This section searches 12 crystals that contain zinc for a transverse speed of sound of 2.46 km/s, with a tolerance of 0.07 km/s. The calculations use PET-OMAD-S+D3(BJ) in UPET and proceed candidate by candidate. We know the mean atomic mass of all candidates beforehand. It is given in the table.

| candidate | structure | mean atomic mass (u) |
|---|---|---|
| ZnCu2SnSe2S2 | P1 | 67 |
| Zn5TeSeS3 | Imm2 | 63 |
| ZnIn2Se4 | Ama2 | 87 |
| Zn2SiGeSb4 | I-4 | 90 |
| ZnGeN2 | R-3m | 42 |
| Zn2SiGeP4 | I-4 | 44 |
| ZnCd2Te3 | Imm2 | 112 |
| BaSrZnMoO6 | F-43m | 48 |
| Zn6AlGa2BN8 | P1 | 38 |
| ZnGeSb2 | I-42d | 95 |
| ZnCd2S3 | Imm2 | 64 |
| MgZn5Al4N8 | C2 | 32 |

Among crystals that contain zinc, a higher mean atomic mass has in earlier results mostly gone together with a lower transverse speed of sound. The search draws on this tendency.

Starting with ZnGeN2, we obtain 3.97 km/s. The result exceeds the target. We therefore turn to ZnGeSb2, whose mean atomic mass of 95 u is higher. Its value is 2.06 km/s. A linear estimate gives a mean atomic mass of about 84 u for the target. Of the candidates left, ZnIn2Se4 lies closest, at 87 u. It gives 1.86 km/s. The result for ZnIn2Se4 moved away from the target, against the rule of thumb. The mean atomic mass is evidently not all that counts. The search continues. Since the value is too low, the next candidate should have a lower mean atomic mass. For ZnCd2S3 (64 u), the result is 2.07 km/s. Since the value is too low, the next candidate should have a lower mean atomic mass. For BaSrZnMoO6 (48 u), the result is 3.25 km/s. Through the two latest results we draw a straight line, which meets the target near a mean atomic mass of 59 u. We take Zn5TeSeS3, with 63 u, and obtain 2.44 km/s. This value is close enough to the target of 2.46 km/s. The search among the crystals ends here.